### Candidates among crystals that contain bromine for a wanted effective electron mass

Here is how I searched 10 crystals that contain bromine for an effective electron mass of 0.333 mₑ, within 0.010 mₑ. The runs used LAK in VASP, one candidate at a time. The structures were relaxed with r2SCAN before these calculations. From earlier calculations, the candidates have the following band gaps.

```
candidate	band gap (eV)
CsRbBr2O6 (R3m)	4.49
Rb2AgSbBr6 (Fm-3m)	1.28
Cs2GeSnBr6 (P4/mmm)	0.33
Pb2CBr2O3 (P4/mbm)	3.47
Ca6Bi3Br2Cl (P31m)	1.23
NaBrO3 (R3m)	4.03
K2GeBr6 (Fm-3m)	1.15
Na2AgSbBr6 (Fm-3m)	1.23
Cs2AgSbBr6 (Fm-3m)	1.31
Sr2Br2O (Cmmm)	3.79
```

Among crystals that contain bromine, a larger band gap mostly goes with a larger effective electron mass. That guides the choice here.

CsRbBr2O6 came first, with a result of 0.815 mₑ. The value was too high, so the next candidate needed a smaller band gap. K2GeBr6 has 1.15 eV. Its result was 0.336 mₑ. This one fits, so I stopped here.